For LaAlO3 (R-3c), we want to find the strain along [1-100] under uniaxial stress at which the minimum optical phonon frequency comes to 33 cm⁻¹, within 1 cm⁻¹. We answer this with calculations using LDA in VASP. It helps to know from the start that runs are possible only at 0, +0.8, +1.6 and +2.4 % and at no setting in between.

The first run, at 0 %, gives 27 cm⁻¹. A value that is too low at an extreme setting narrows the search a good deal: only the settings on one side are left. Following this, we move on to +0.8 %. The calculation gives 33 cm⁻¹. This is within the tolerance, so we stop. In total the search needed two runs.